The target was a net spin moment per atom of 1.300 μB, within 0.050 μB, among 8 crystals of space group Amm2 that contain tin. Calculations used PBE in VASP 6.6.1, one candidate at a time.

Each candidate's density of states near the Fermi level, as obtained in earlier calculations, is given in the following table.

| candidate | DOS within 0.2 eV of the Fermi level (states/eV per atom) |
|---|---|
| Co2Cu3AgSn2 | 0.697 |
| Mn3CuAu2Sn2 | 0.743 |
| TiFe2SnH2 | 0.601 |
| Mn5NiGeSn | 0.847 |
| Fe5NiGeSn | 0.675 |
| Mn5FeSn2 | 0.853 |
| ZrCo2SnH6 | 0.466 |
| Mn3Co3Sn2 | 1.057 |

Earlier results for crystals of space group Amm2 that contain tin showed that those with a higher density of states near the Fermi level mostly had a larger net spin moment per atom. This trend guided the choice of candidates.

1. For Mn5NiGeSn, the first candidate, the result was 1.109 μB.
2. Below target, so the search moved to a higher density of states near the Fermi level: Mn5FeSn2 (0.853 states/eV per atom) gave 1.318 μB.

With this result inside the tolerance, the crystal was identified and no further candidates were examined. The search used two runs.